Search over biaxial strain in the (001) plane for a target density of Sc4InN5 (I4/m)

For Sc4InN5 (I4/m), the question was at which biaxial strain in the (001) plane its density would equal 5.23 g/cm³, within 0.01 g/cm³. It was answered with PBEsol calculations run in Quantum ESPRESSO. The settings open to the runs were limited to -1, 0, +1 and +2 %.

At 0 %, the first result was 5.30 g/cm³. The last value was too high. The next setting, +2 %, was taken from the side indicated by the fact that stretching a crystal usually lowers its density, and the run gave 5.16 g/cm³. A linear estimate from the last two runs put the target at about +1.0 %, so the next run was at +1 %, the closest setting available. It gave 5.23 g/cm³. The result matched the target of 5.23 g/cm³ within the tolerance, and no further runs were made.